In this exercise, the biaxial strain in the (11-20) plane is varied until the mean nearest-neighbour distance of Y3Cu2 (P6_3/m) equals 2.7839 Å within 0.0009 Å. The values are calculated with PET-OMat-S using UPET. Only the settings 0, +1, +2 and +3 % may be used for runs. Intermediate values are not accessible.

We begin at 0 %, which yields 2.7955 Å. The first run was made at the extreme setting, and the value obtained is too high. Only settings on one side remain, so +1 % is taken next. It gives 2.7899 Å. A straight line through the last two runs reaches the target at about +2.1 %. The nearest available setting is +2 %, which gives 2.7834 Å. The result therefore meets the target within the tolerance. In total, three runs were needed.